The question addressed is which biaxial strain in the (001) plane brings the density of SiGe (Cm) to 4.035 g/cm³, within 0.010 g/cm³. Answers are obtained from Tersoff calculations carried out in LAMMPS. Calculations are available only at the following settings: -1.6, -0.8, 0, +0.8 and +1.6 %.

At 0 %, the initial calculation yields 3.931 g/cm³. The result up to this point is too low. Given that stretching a crystal usually lowers its density, the setting -1.6 % is examined next. It gives 4.029 g/cm³. The target of 4.035 g/cm³ is thereby met within the tolerance, and the search stops here.